I look among 14 crystals that contain magnesium for one with a minimum direct gap of 2.1 eV, within 0.1 eV. Each candidate is calculated separately with PBEsol in VASP.

Before starting, I list the mean nearest-neighbour distance of the candidates, which earlier calculations have already provided.

| candidate | mean nearest-neighbour distance (Å) |
|---|---|
| MgAlNO (Pmc2_1) | 1.8865 |
| KMgBO3 (P6_3/mmc) | 1.7221 |
| Mg4Cd3O7 (Imm2) | 2.0216 |
| BaMgZrHfO6 (Pmmm) | 2.2193 |
| MgZnO2 (Pmmn) | 2.1051 |
| MgInBr3 (Pnma) | 2.7432 |
| MgZrHfPbO6 (I-4) | 2.1410 |
| MgZn5Te6 (Pmm2) | 2.6402 |
| MgCd4Te5 (I-4m2) | 2.8037 |
| MgSn2PbO6 (P4/mmm) | 2.1688 |
| MgZn2GeO4 (Ima2) | 1.9795 |
| Mg5ZnO6 (P4/mmm) | 2.1018 |
| MgGeP2 (P-4m2) | 2.3917 |
| MgCd4S5 (I-4) | 2.4857 |

To pick candidates, I rely on what earlier results show for crystals that contain magnesium: those with a larger mean nearest-neighbour distance mostly have a smaller minimum direct gap. Starting with MgSn2PbO6, I find 2.6 eV. I need a lower value, so I go to a crystal with a larger mean nearest-neighbour distance. For MgGeP2, with 2.3917 Å, I get 0.2 eV. By a straight line through the two latest results, the target should lie at a mean nearest-neighbour distance near 2.2152 Å. The remaining crystal closest to this is BaMgZrHfO6 (2.2193 Å). Its result is 2.1 eV. So this crystal is the one I wanted, and I stop here.